Finding the biaxial strain in the (0001) plane that gives GaAlN2 (P3m1) a chosen density

Calculations with BLYP in VASP are used to find the biaxial strain in the (0001) plane at which GaAlN2 (P3m1) has a density of 4.460 g/cm³. A deviation of up to 0.005 g/cm³ is accepted. The search is limited to the settings -0.5, 0, +0.5 and +1 %, since runs are possible there and nowhere else.

A first run at 0 % gives 4.492 g/cm³.
The current result is too high, and stretching a crystal usually lowers its density. The search therefore continues with +0.5 %, which gives 4.457 g/cm³.
That meets the target within the tolerance, so the search finishes with two runs.
By interpolation, the setting for exactly 4.460 g/cm³ is about +0.457 %.